# The pressure at which AlRu (CsCl type) reaches a target maximum zone-centre phonon frequency without LO shift

The aim of this experiment is to find the pressure at which AlRu (CsCl type) has a maximum zone-centre phonon frequency without LO shift of 325 cm⁻¹, with a tolerance of 1 cm⁻¹. The runs use r2SCAN in VASP. Calculations are available only at the following settings: 0, 2, 4 and 6 GPa.

Run 1 is made at 2 GPa. It gives 330 cm⁻¹. A second run at 4 GPa is needed, as the value is too high and one point alone cannot show which way to go. It yields 335 cm⁻¹. From the last two results a linear estimate of 0.0 GPa follows. The nearest available setting to this is 0 GPa, which gives 325 cm⁻¹. With this the target of 325 cm⁻¹ is met within the tolerance, and the search is complete.

The following table gathers the runs described so far, listed in the sequence in which they were performed.

| pressure (GPa) | max. phonon at Γ, no LO shift (cm⁻¹) |
|---|---|
| 2 | 330 |
| 4 | 335 |
| 0 | 325 |